Pressure needed for a chosen lattice parameter c in GePbCO6 (P2)

At which pressure does the lattice parameter c of GePbCO6 (P2) reach 5.18 Å, within 0.01 Å? Calculations with PBE in VASP are used to find out. Runs can be done only at 0, 2.5, 5 and 7.5 GPa, and at no other settings.

The search opens with a run at 5 GPa. The result is 5.07 Å.

The current value is too low. It is known that pressure usually shortens the lattice parameters, so 0 GPa is the sensible next setting. It gives 5.20 Å.

Since the target falls between the results at 0 GPa and 5 GPa, we try 2.5 GPa, which lies in between. The result is 5.13 Å.

The search ends without a match. The target of 5.18 Å falls between the results for the neighbouring settings 0 GPa and 2.5 GPa, and both miss the tolerance. 0 GPa comes closest with 5.20 Å. Interpolating linearly puts the target at roughly 0.7 GPa.